This search looks among 9 crystals that contain aluminium for a mean nearest-neighbour distance of 2.434 Å within 0.030 Å. Candidates are taken one by one, and each is calculated with PBE in CP2K 2026.2.

The mean atomic mass of each candidate is already known and is listed below.

| candidate | mean atomic mass (u) |
|---|---|
| Al4BiP3 (Amm2) | 51.2 |
| YAlInAs3 (I4mm) | 75.9 |
| Al2PN (R-3m) | 24.7 |
| ScAl2BiO6 (P-3m1) | 40.4 |
| Al4Sb3As3P4 (R3m) | 58.7 |
| TaAl2W (P4/mmm) | 104.7 |
| Ti3Al4 (C2/m) | 35.9 |
| AlInO3 (cubic perovskite) | 38.0 |
| Al5In3As2P6 (C2) | 50.9 |

For crystals that contain aluminium, earlier results suggest that the mean nearest-neighbour distance is mostly larger where the mean atomic mass is higher. We use this as a guide.

1. The first candidate is TaAl2W, and its mean nearest-neighbour distance comes out as 2.780 Å.
2. The result lies above the target, so we pick YAlInAs3, whose mean atomic mass of 75.9 u is lower. Its result is 2.729 Å.
3. Since the result is above the target, the next candidate should have a lower mean atomic mass. We choose Al4BiP3 (51.2 u), which gives 2.435 Å.

With this result inside the tolerance, the search stops here, after three runs.